Here the target is a minimum direct gap of 1.13 eV for GaSe (P6_3/mmc), within 0.05 eV, and the quantity we vary is the number of layers. Calculations are done with optB86b-vdW in VASP 6.6.1. The crystal structures had been relaxed with PBE+D3(BJ) before these calculations. Keep in mind that calculations are available only at 1, 2, 3 and 4 layers, so the answer has to be one of these settings.

Starting at 2 layers, we find 1.51 eV.

Since the result lies above the target and a single run shows no trend, we add a run at 4 layers. It gives 1.10 eV. The target is met within the tolerance, and the search is complete.